A search was made for the share of As replaced by P at which the volume per atom of AlInAs2 (Cm) equals 23.209 Å³ to within 0.100 Å³, using PBEsol as implemented in VASP 6.6.1. Calculations are available only at 0, 16.7, 50, 83.3 and 100 %, so the search is confined to these settings.

The value obtained at 16.7 %, the starting point, is 24.902 Å³. The result lies above the target. To find out which way to go, a further run at 0 % was performed, which gives 25.382 Å³.

Drawing a straight line through the last two points suggests a setting of about 76 %. The calculation at 83.3 %, the nearest possible value, gives 23.176 Å³. This lies within the tolerance, and the search ended there.